Target: a maximum gap near the Fermi level of 1.518 eV, within 0.070 eV. Candidates: 10 point defects in crystals that contain titanium. Method: PBEsol in GPAW 26.7.0, one candidate per run.

Values of distance to the site's neighbours for each candidate, from earlier calculations, are listed below.

| candidate | crystal structure | defect | mean distance to neighbours (Å) |
|---|---|---|---|
| TiGeO3 | – | Sb-doped, sheet, cell of 30 atoms | 1.9782 |
| TiSeS | – | Sb-doped, sheet, cell of 36 atoms | 2.8192 |
| PbTiO3 | P4mm | F-doped, cell of 30 atoms | 2.0996 |
| Ti2SnPbO6 | P4mm | 16.7% F | 1.9894 |
| ZrHfTiSe6 | – | Bi-doped, sheet, cell of 36 atoms | 2.8664 |
| TiPtGe | half-Heusler | La-doped, cell of 24 atoms | 2.7546 |
| TiC | zinc blende | As-doped, cell of 32 atoms | 2.4438 |
| Sr2HfTiO6 | I4/m | 16.7% N | 2.0644 |
| TiSi2O6 | C222 | Ta-doped, cell of 36 atoms | 1.9016 |
| TiO2 | P4_2/mnm | Nb-doped, cell of 24 atoms | 1.9783 |

Among point defects in crystals that contain titanium, a larger distance to the site's neighbours has mostly been found together with a smaller maximum gap near the Fermi level in earlier results. This trend is used to select candidates.

1. The search starts with Ti2SnPbO6 with 16.7% F, which gives 1.262 eV.
2. Below target. Next is Ta-doped TiSi2O6, with a smaller distance to the site's neighbours (1.9016 Å). Result: 3.331 eV.
3. Fitting a straight line to the last two points, the target corresponds to a distance to the site's neighbours near 1.9785 Å. Nb-doped TiO2, at 1.9783 Å, is the nearest candidate left and yields 1.984 eV.

Search status: closed, no match. Expected distance to the site's neighbours of the wanted crystal: 1.9783 Å to 1.9894 Å, as inferred from the completed runs and the search rule. Untried candidates in this interval: none. Closest result: Ti2SnPbO6 with 16.7% F, with 1.262 eV.